Target: a mean nearest-neighbour distance of 2.245 Å for Hf2Ti2NbC5 (R3m), within 0.002 Å. The setting varied is biaxial strain in the (0001) plane, and the mean nearest-neighbour distance is calculated with MACE-MPA-0 using MACE. Runs are available only at -1.5, -0.75, 0, +0.75 and +1.5 %.

Starting at 0 % yields 2.237 Å. So far the value is too low, and stretching a crystal usually moves its atoms apart. On that basis +0.75 % is next. Outcome: 2.245 Å. This lies within tolerance of the target of 2.245 Å, and the search ends after two runs.